There are 10 films with (11-20) faces to choose from. We want one with an ionisation energy of 6.02 eV, give or take 0.05 eV. We calculate one candidate at a time with LDA in GPAW.

The following table gives the band gap of every candidate, taken from earlier calculations.

```
candidate          crystal structure             film  band gap (eV)
SiGeSn2(11-20)                   R3m  6.3 Å, H-capped            1.0
AlP(11-20)                  wurtzite            7.7 Å            1.8
Al2GaAsP2(11-20)                P3m1            7.8 Å            1.1
AlAs(11-20)                 wurtzite           18.0 Å            1.4
Ge2SnTe2Se(11-20)               P3m1            8.3 Å            0.5
Si2Ge3Sn(11-20)                 P3m1  8.0 Å, H-capped            1.2
Ge3C(11-20)                      R3m            3.6 Å            0.5
LiBSe2(11-20)                   P3m1            5.3 Å            1.0
Na2BrCl(11-20)                  R-3m           15.9 Å            3.9
Cd3Te2Se(11-20)                 P3m1            8.9 Å            1.3
```

I used a trend from earlier results for films with (11-20) faces. In these, a larger band gap mostly comes with a higher ionisation energy.

1. Our first candidate is LiBSe2(11-20), with a calculated ionisation energy of 5.23 eV.
2. That value is too low. We move to a larger band gap and take AlP(11-20), whose band gap is 1.8 eV. The result is 6.02 eV.

This is within the tolerance. So this crystal is the one, found after two runs.